Calculations with r2SCAN+D3(BJ) in VASP are used to find the biaxial strain in the (010) plane at which NbReWMoS8 (Pmm2) has a mean nearest-neighbour distance of 2.415 Å, within 0.001 Å. Only the settings -2, -1, 0, +1 and +2 % are supported for runs.

At 0 %, the first run yields 2.402 Å. +1 % is chosen next because the value is too low and stretching a crystal usually moves its atoms apart. The calculation returns 2.408 Å. The linear estimate from the last two runs is about +2.2 %. The run at +2 %, the closest available setting, gives 2.415 Å. The target of 2.415 Å is met within the tolerance after three runs.